Question: at which strain along [100] under uniaxial stress does the minimum direct gap of ZnSnAsP (I2_12_12_1) reach 1.105 eV, within 0.010 eV? Answered with HSE06 calculations in VASP. Only the settings 0, +1.2, +2.4 and +3.6 % are open for runs.

The first run, at 0 %, gives 1.179 eV. With the first run at one end of the range and its value too high, there is only one direction left to search. +2.4 % comes next and yields 1.079 eV. The results at 0 % and +2.4 % lie on either side of the target. +1.2 % lies between them and gives 1.129 eV. No available setting is within the tolerance. Between the neighbouring settings +1.2 % and +2.4 % the result passes 1.105 eV, but neither value is near enough. +1.2 % is closer and gives 1.129 eV. Drawing a straight line between the two results gives about +1.8 % as the crossing point.